### Nb2O2F3 (C2/c): density against biaxial strain in the (001) plane

The biaxial strain in the (001) plane giving Nb2O2F3 (C2/c) a density of 4.865 g/cm³ (within 0.007 g/cm³) is sought. Each run uses PBE in SIESTA. Runs are available only at 0, +1, +2 and +3 %.

First run at 0 % gives 4.958 g/cm³.

+2 % was chosen next because stretching a crystal usually lowers its density and the value so far is too high. It gives 4.865 g/cm³.

That meets the tolerance. No further runs needed.